### Exercise: setting the mean nearest-neighbour distance of AlCu2Ag (Pm) by changing the strain along [010] under uniaxial stress

At which strain along [010] under uniaxial stress does the mean nearest-neighbour distance of AlCu2Ag (Pm) reach 2.556 Å, within 0.001 Å? We answer this with PET-OMAD-S calculations in UPET 0.3.1. The settings you can choose from are -1.2, 0, +1.2 and +2.4 %, and nothing in between can be run.

The first run, at 0 %, gives 2.565 Å. The result is too high, but a single run cannot tell us which way to move. A second run at -1.2 % gives 2.569 Å.

From a straight line through the last two points, the target should lie near +2.7 %. The closest setting we can use is +2.4 %, and there the result is 2.556 Å. This lies within the tolerance of the target, so no further runs are needed.